Calculations with PBEsol in GPAW are used to find, among 15 crystals of space group P2_1/c, one with a formation energy of -0.407 eV/atom within 0.100 eV/atom. Each calculation treats a single candidate.

Values of the volume per atom are available for every candidate from prior calculations. They are given in the table.

| candidate | volume per atom (Å³) |
|---|---|
| CsBSe3 | 28.1 |
| NiIrGe2 | 14.3 |
| BiAsO4 | 13.5 |
| CuP2 | 15.7 |
| La2MgTiO6 | 12.1 |
| CuTe2I | 30.3 |
| BiSbO4 | 14.7 |
| HfSnO4 | 12.4 |
| Sn2SeS | 24.6 |
| WO3 | 13.6 |
| ZrSnO4 | 12.4 |
| Sn2Sb2O7 | 18.8 |
| TiSnO4 | 10.3 |
| Ti2SiGe | 15.1 |
| TiGeO4 | 10.0 |

In earlier results for crystals of space group P2_1/c, the volume per atom and the formation energy mostly rise together, a larger volume per atom corresponding to a higher formation energy. This trend directs the search. The first candidate is HfSnO4, whose formation energy comes out as -2.606 eV/atom. Too low a result calls for a larger volume per atom. The candidate Sn2SeS, at 24.6 Å³, gives -0.471 eV/atom. The crystal thus meets the target of -0.407 eV/atom, and no further candidate is examined.